Goal: find the biaxial strain in the (001) plane that brings the minimum direct gap of Al4AsP3 (P-4m2) to 1.35 eV within 0.01 eV, using PBE calculations in ABINIT 10.8.3. I can run the calculation at 0, +0.75, +1.5 and +2.25 % and at no other setting.

A first calculation at 0 % yields 1.53 eV. The first run was at the end of the setting range, and its value was too high. With only one direction left, I moved to +1.5 %, which gave 1.42 eV. A linear estimate from the last two points puts the target near +2.45 %. I ran the closest setting, +2.25 %, and got 1.35 eV. This is close enough to the target of 1.35 eV, and the search ends after three runs.